Using MACE-MPA-0 in MACE 0.3.16, we go through 12 crystals of space group P4/mmm one by one, looking for a transverse speed of sound of 2.34 km/s within 0.08 km/s.

Earlier calculations give the mean nearest-neighbour distance of each candidate, listed below.

| candidate | mean nearest-neighbour distance (Å) |
|---|---|
| Ba2NbAsO6 | 2.2008 |
| Ba2NbSbO6 | 2.2536 |
| Ti2SnPbO6 | 2.1383 |
| TaIr2Mo | 2.7622 |
| MnFeNi5Pd | 2.5121 |
| Ba2NbBiO6 | 2.2814 |
| Ba2TaRuO6 | 2.1784 |
| Hf2VRh | 2.8418 |
| La2YAl3O9 | 2.0385 |
| Ba2Sn3PbO9 | 2.2483 |
| SrAsNO2 | 2.1122 |
| Cs2IBr | 3.8881 |

In earlier results for crystals of space group P4/mmm, the ones whose mean nearest-neighbour distance is larger mostly have a transverse speed of sound that is lower, so the mean nearest-neighbour distance is a useful guide here. Our first calculation is for Ba2NbBiO6 and gives 2.70 km/s. The result is too high, so the next mean nearest-neighbour distance should be larger. MnFeNi5Pd has 2.5121 Å. It gives 3.25 km/s. This time the rule of thumb did not hold: MnFeNi5Pd took us further from the target. So the mean nearest-neighbour distance is not all that matters here. The search goes on. Being too high, this points towards a larger mean nearest-neighbour distance. The candidate Hf2VRh, with a mean nearest-neighbour distance of 2.8418 Å, gives 2.29 km/s. This is the crystal we were looking for, so the search stops here.